Among 11 crystals of space group P-4m2, one with an effective hole mass of 0.17 mₑ within 0.03 mₑ is searched for. Each candidate is calculated in turn with r2SCAN using VASP 6.6.1.

From previous calculations, the band gap is available for each candidate. These values are given below.

| candidate | band gap (eV) |
|---|---|
| Cd2TeS | 0.9 |
| KLiSnN2 | 0.9 |
| KIn3P2Te2 | 0.6 |
| Si3Sn | 0.4 |
| Zr3HfSe8 | 0.7 |
| Zr2NiPtGe2 | 0.5 |
| MgCdTe2 | 2.0 |
| CdHgS2 | 0.6 |
| PtSnS4 | 1.6 |
| ScAl2Ga3N6 | 2.8 |
| AlGaIn2Sb2As2 | 0.4 |

The choice is guided by a trend seen in earlier results for crystals of space group P-4m2: the band gap and the effective hole mass mostly rise together. For KIn3P2Te2, the first candidate, the effective hole mass comes out as 0.92 mₑ. The result is too high. Si3Sn, whose band gap is smaller at 0.4 eV, follows and gives 0.17 mₑ. This crystal is therefore the one that was sought, and the search ends.